## Choosing among crystals of space group R-3m by maximum zone-centre phonon frequency without LO shift

This example searches among 17 crystals of space group R-3m. The goal is a maximum zone-centre phonon frequency without LO shift of 272.2 cm⁻¹, within 20.0 cm⁻¹. Each run calculates one candidate with PET-OMat-S in UPET 0.3.1. Each candidate's volume per atom is known from earlier calculations and is shown in the table.

```
candidate,volume per atom (Å³)
GeB4,9.58
HgSnSe2,26.03
Co2NiCu,11.06
Al2TeS,21.27
Cs4NbBiCl12,37.20
TiPdSi4,16.17
Ga2NiPt4Re,14.97
Zr4HfC2N3,12.44
LaTaP2Cl2,23.19
FeCuSi4,13.57
LiY3Mg2Pd2,23.95
AgAuPb6,28.50
Li2TaCo3O8,9.89
CoPt3Si8,15.44
ScTaP2Cl2,18.95
Cu3Pt2,13.60
AuIrS2,19.64
```

Among crystals of space group R-3m, a larger volume per atom mostly goes with a lower maximum zone-centre phonon frequency without LO shift. This is known from earlier results, and it guides our choice. Start with AgAuPb6. Its maximum zone-centre phonon frequency without LO shift is 79.4 cm⁻¹. This is too low. So we pick a crystal with a smaller volume per atom: Al2TeS, with 21.27 Å³. It gives 264.8 cm⁻¹. This matches the target of 272.2 cm⁻¹, so this crystal is the answer.